For Sc4InN5 (R-3m), where does the mean nearest-neighbour distance hit 2.222 Å, to within 0.002 Å, as we vary the biaxial strain in the (0001) plane? We find out with PBEsol in Quantum ESPRESSO. We're limited here, because the only settings available for a run are -1.6, -0.8, 0, +0.8 and +1.6 %.

First we try 0 %. That gives 2.241 Å. What we have so far is too high. Physics helps here: stretching a crystal usually moves its atoms apart. Following that, the next setting is -1.6 %, and it gives 2.223 Å. That is within the tolerance of the target, so the search stops here.